Calculations with PBEsol in VASP were used to find the share of Ge replaced by Sn at which the volume per atom of Ge (diamond) is 35.2 Å³, within 0.6 Å³. There are no runs outside 0, 37.5, 50, 75 and 100 %, so intermediate settings cannot be checked.

First run, at 0 %: 23.2 Å³. Too low at the extreme setting means the remaining settings are all on one side. The next run uses 50 % and returns 28.8 Å³. That step went the right way but not far enough, so next is 75 %: 31.9 Å³. Continuing in the same direction to 100 % gives 35.1 Å³. This meets the target within the tolerance. Total: four runs.